## Finding the biaxial strain in the (10-10) plane at which In4As3N (R3m) reaches a wanted in-plane stress

This search targets an in-plane stress of 1.09 GPa (within 0.20 GPa) for In4As3N (R3m), varying the biaxial strain in the (10-10) plane. All runs use PET-OMAD-S in UPET. Runs can be performed at -2.4, -1.2, +1.2 and +2.4 %, but not at any intermediate setting.

Our first run is at +2.4 % and gives 2.36 GPa. The result so far is too high. Since more stretching needs more tensile stress, we move to +1.2 %, which gives 1.21 GPa. This lies within the tolerance, which completes the search.